For SrTe (rock salt), which biaxial strain in the (001) plane gives a band gap of 1.581 eV within 0.005 eV? Calculations with LDA (VWN) in FLEUR MaX-R8.1 decide. The geometries used here come from a relaxation with PBEsol. Restriction: the setting is limited to -0.8, 0, +0.8 and +1.6 %.

At 0 %, the first run gives 1.553 eV. Since the value is too low and one run cannot show the direction, the next run is at +1.6 %. It gives 1.605 eV. The linear estimate is about +0.86 %, and the nearest setting available is +0.8 %. It gives 1.579 eV. This is within the tolerance, and the search ends.